Dependence of the volume per atom of Ag (fcc) on the biaxial strain in the (001) plane

The aim is to find the biaxial strain in the (001) plane at which the volume per atom of Ag (fcc) reaches 16.80 Å³, within 0.01 Å³. Calculations with PBE+D3(BJ) in VASP 6.6.1 are used to answer this. Calculations are available only at the settings -3, -2, -1 and 0 %.

The first run, at -2 %, gives 16.70 Å³. The value so far is too low. Since stretching a crystal usually gives it more volume, the next run used 0 %, which gave 16.87 Å³. The last two results, joined by a straight line, point to about -0.8 %. Since the nearest available setting is -1 %, the next run is made there. It gives 16.80 Å³. That result is within the tolerance, and the search is complete after three runs.